# Tuning the volume per atom of SiC (R3m) by biaxial strain in the (11-20) plane

Calculations with PET-OMAD-S+D3(BJ) in UPET are used to find at which biaxial strain in the (11-20) plane the volume per atom of SiC (R3m) equals 10.34 Å³, within 0.01 Å³. Calculations are available only at 0, +0.5, +1 and +1.5 %.

A first run at 0 % yields 10.17 Å³. So far the value is too low. It is known that stretching a crystal usually gives it more volume, and this points to +0.5 % as the next setting. The calculation there gives 10.25 Å³.

On a straight line through the last two runs, the target falls at roughly +1.06 %. The next run is therefore at +1 %, which gives 10.33 Å³. That is close enough to the target of 10.34 Å³, and the search stops here.

The runs are listed here in the order in which they were made.

| strain (%) | volume per atom (Å³) |
|---|---|
| 0 | 10.17 |
| 0.5 | 10.25 |
| 1 | 10.33 |